Selection of a candidate from crystals with the rutile structure on the basis of density

We sought, among 11 crystals with the rutile structure, a crystal with a density of 1.5 g/cm³, within 0.3 g/cm³. The density was calculated for one candidate at a time with PBE in Quantum ESPRESSO. For all candidates, the mean atomic mass is available beforehand, as listed below.

| candidate | mean atomic mass (u) |
|---|---|
| Ti2N | 37 |
| FeCl2 | 42 |
| VO2 | 28 |
| MgO2 | 19 |
| GeS2 | 46 |
| SnI2 | 124 |
| MgH2 | 9 |
| Hf2N | 124 |
| TeO2 | 53 |
| TaO2 | 71 |
| GeSe2 | 77 |

The choice of the next candidate draws on earlier results for crystals with the rutile structure, in which a higher mean atomic mass was mostly accompanied by a higher density. We began with MgO2, obtaining a density of 2.6 g/cm³. Being above the target, this result points to a lower mean atomic mass. MgH2, with 9 u, was therefore calculated next and gives 1.4 g/cm³. The search thus ends with this crystal, whose value agrees with the target of 1.5 g/cm³ within the tolerance.